Calculations with PBEsol in GPAW are used to determine the share of Zn replaced by Hg at which the mean nearest-neighbour distance of MgZn3Te4 (I-42m) comes to 2.678 Å, within a tolerance of 0.008 Å. A run is possible at each of 0, 33.3, 66.7 and 100 %, and these are the only settings we can use.

We begin at 100 %, where the calculation yields 2.801 Å. The first run already used a setting at one end of the available range, and its value came out too high. Only settings on one side of it are therefore left to try, so the search moves on to 66.7 %, which gives 2.696 Å. That step was in the right direction but too small, and a run further along at 33.3 % yields 2.677 Å. That is within the tolerance around the target of 2.678 Å, which brings the search to an end.